Using PBE0 in VASP, we calculate the band gap of 11 crystals of space group C2 one by one until we find a value within 0.10 eV of 5.19 eV. Keep in mind that the geometries come from an earlier relaxation with PBE. The candidates and their known mean atomic mass are listed below.

| candidate | mean atomic mass (u) |
|---|---|
| CdSi2GeO7 | 32.1 |
| CdSi2PbO7 | 44.3 |
| TiSiO4 | 23.3 |
| Na2AlInSi4O12 | 24.6 |
| Si3GeO8 | 23.7 |
| TaNbP2 | 84.0 |
| TiSi3O8 | 21.7 |
| Si3SnO8 | 27.6 |
| ZnCdP2O7 | 32.0 |
| Si2GeSnO8 | 31.3 |
| CdSi2SnO7 | 36.3 |

For crystals of space group C2, previous results indicate that the band gap mostly falls as the mean atomic mass rises: a higher mean atomic mass tends to mean a smaller band gap. The choice of candidate follows this trend.

The calculation for TaNbP2, our first candidate, returns 0.00 eV. Since the value is too low, the next choice is CdSi2SnO7, whose mean atomic mass of 36.3 u is lower. It yields 5.04 eV. The last two results, joined by a straight line, indicate a mean atomic mass of about 34.9 u. The next candidate is therefore CdSi2GeO7, whose mean atomic mass of 32.1 u is closest, and the calculation gives 5.39 eV. Result of the search: no match. The values computed so far, read against the search rule, place the required mean atomic mass between 32.1 u and 36.3 u. None of the candidates we have not yet tried lies in that range. The value for CdSi2SnO7, 5.04 eV, was the closest.